Which of these 10 crystals with the rock-salt structure has an elastic constant C12 of 20.75 GPa, within 4.00 GPa? To find out, we calculate the elastic constant C12 candidate by candidate, with AM05 in VASP.

The following table gives the volume per atom for each candidate, as obtained in earlier calculations.

```
candidate	volume per atom (Å³)
HfC	12.16
TiC	9.88
MgS	17.43
LaP	26.75
TaC	10.91
ZrC	12.70
ScN	11.18
PbS	25.96
SrS	27.05
SnS	23.71
```

The choice is guided by what earlier results show for crystals with the rock-salt structure. Within this group, a larger volume per atom mostly comes with a lower elastic constant C12.

We begin with TaC, which gives 132.14 GPa.

The result is above the target. We therefore choose a candidate with a larger volume per atom, namely SrS at 27.05 Å³, and obtain 18.34 GPa.

This is close enough to the target, so we have found the crystal in question.